For WS2 (R3m), the number of layers is varied until the minimum direct gap is within 0.010 eV of 1.883 eV. All runs use r2SCAN+rVV10 in VASP. All structures had been relaxed beforehand using PBE+D3(BJ). The permitted settings are 1, 2, 3 and 4 layers. No other values can be requested.

A first calculation at 2 layers gives 1.970 eV. Above target, direction unknown. Next run at 4 layers: 1.808 eV. The target falls between the values obtained at 2 layers and 4 layers, so the next run is at 3 layers. Result: 1.889 eV. The result matches 1.883 eV within the tolerance. The search ends after three runs.

Each run is given below, in the sequence in which it was carried out.

| layers | minimum direct gap (eV) |
|---|---|
| 2 | 1.970 |
| 4 | 1.808 |
| 3 | 1.889 |